At which strain along [010] under uniaxial stress the transverse strain of BaZrHfPbO6 (Pmmm) reaches -0.51 %, within 0.06 %, is determined below by a series of PBEsol calculations in the unnamed code. The available runs are restricted to the settings -2, -1, +1 and +2 %.

Starting at -1 %, the calculation returns 0.29 %. As the current value is too high and a crystal that is stretched in one direction usually shrinks across it, the search moves to +1 %. The result there is -0.28 %.

From the last two runs, a linear estimate puts the target at approximately +1.8 %. The next run is therefore at +2 %, the nearest setting available, and gives -0.54 %. This meets the target within the tolerance, and the search is concluded.